## Value of the biaxial strain in the (001) plane for a chosen density in ZnO (zinc blende)

Calculations with Tersoff in LAMMPS are used to find the biaxial strain in the (001) plane that brings the density of ZnO (zinc blende) to 5.79 g/cm³, within 0.01 g/cm³. Calculations are available only at the following settings: -1.2, 0, +1.2 and +2.4 %.

At 0 %, the first run yields 5.73 g/cm³. The result is too low, and because stretching a crystal usually lowers its density, the next setting is -1.2 %. It yields 5.79 g/cm³. That meets the target: at -1.2 % the value is 5.79 g/cm³, after two runs.